It was to be determined at which strain along [001] under uniaxial stress the mean nearest-neighbour distance of NiSi2 (fluorite) comes to 2.3583 Å within 0.0004 Å. Calculations were performed with MACE at the MACE-MPA-0 level. Calculations can be performed only at the following settings: -2.4, -1.2, 0, +1.2 and +2.4 %.

The starting point was +2.4 %, for which 2.3638 Å was found. So far the result is too high. It is known that stretching a crystal usually moves its atoms apart. Accordingly, +1.2 % is chosen as the next setting, and 2.3611 Å is obtained. The last two results, joined by a straight line, place the target at about 0.0 %. At 0 %, the nearest setting available, 2.3586 Å was obtained. The target of 2.3583 Å is thus met within the tolerance, and the search is ended after three runs.